Target: a formation energy of −0.3278 eV/atom, within 0.0700 eV/atom. Candidates: 9 crystals of four elements. Each is calculated in turn with AM05, using SIESTA 5.4.2.

Table: volume per atom for each candidate, from earlier calculations.

```
candidate    structure  volume per atom (Å³)
BeCd3Te2Se2       P3m1                  28.8
Mg4Al6SO12       I-43m                  14.0
Ga4SbAsP2           Pm                  23.2
Ca6SiSnO2        Fm-3m                  21.2
GaInSbAs          Pmm2                  29.1
Cd2AuPtPb2        F222                  22.3
MgZnSnO4          Imma                  11.6
Cu4SiGeS6           P1                  17.8
TiNb5W2C4           Pm                  13.2
```

Since earlier results for crystals of four elements mostly pair a larger volume per atom with a higher formation energy, the search is guided by the volume per atom.

The search starts with Mg4Al6SO12, which gives −2.7741 eV/atom.

The result is below the target. A larger volume per atom is needed, so GaInSbAs (29.1 Å³) comes next and gives −0.1688 eV/atom.

By a straight line through the last two points, the target lies near a volume per atom of 28.2 Å³. BeCd3Te2Se2, with 28.8 Å³, comes closest and gives −0.3074 eV/atom.

This matches the target of −0.3278 eV/atom, so this crystal is the one sought. The search ends after three runs.